## Finding the isotropic strain that gives CsPbCl3 (cubic perovskite) a target pressure

Using the unnamed code at the PBEsol level, we search for the isotropic strain that brings the pressure of CsPbCl3 (cubic perovskite) to −1.53 GPa within 0.07 GPa. We considered exclusively the values +0.6, +1.2, +1.8, +2.4 and +3 %.

The first run, at +3 %, gives −1.80 GPa.

At this stage the result is too low. It is known that compressing the lattice raises the pressure. The search therefore moves to +1.8 %, which yields −1.18 GPa.

A straight line through the last two runs reaches the target near +2.48 %. The nearest available setting, +2.4 %, gives −1.50 GPa.

Agreement with the target of −1.53 GPa is within the tolerance, which concludes the search after three runs.